At which strain along [110] under uniaxial stress does the volume per atom of Al (fcc) come to 16.655 Å³? The tolerance is 0.009 Å³. To answer this, I ran RPBE calculations in VASP. We were limited to runs at -1, -0.5, 0, +0.5 and +1 %.

I started at 0 %. This gives 16.743 Å³. So far the result is too high. Since stretching a crystal usually gives it more volume, the next setting should be -1 %. The run with -1 % gives 16.659 Å³. The target of 16.655 Å³ is met within the tolerance. The search took two runs.